I want to find, among 10 crystals of four elements, one with a formation energy of -0.9725 eV/atom within 0.0900 eV/atom. Each candidate is calculated separately with LDA in GPAW. I start from the mean nearest-neighbour distances found in earlier calculations, listed here for each candidate.

| candidate | structure | mean nearest-neighbour distance (Å) |
|---|---|---|
| AuPdSnSb | P3m1 | 2.729 |
| Ca2MgC3N6 | C2/m | 1.500 |
| GaGeSbTe4 | I-4m2 | 2.861 |
| LaAl2InO6 | R32 | 1.956 |
| ZrTiW2Si4 | Pmm2 | 2.568 |
| ZnAlInS4 | I-4 | 2.290 |
| TiNbPb2O6 | P4/mmm | 2.111 |
| CdHgTeSe | P3m1 | 2.651 |
| Al2Si2TeS | P2/m | 2.374 |
| AlGaIn2S6 | P-6m2 | 2.413 |

Among crystals of four elements, a larger mean nearest-neighbour distance has mostly gone with a higher formation energy in earlier results, and this guides my choice. For AlGaIn2S6, my first candidate, I obtain -0.7361 eV/atom. The result is above the target. Next I try ZnAlInS4, whose mean nearest-neighbour distance is smaller (2.290 Å), and obtain -0.9249 eV/atom. With this I have found the crystal for the target of -0.9725 eV/atom after two runs.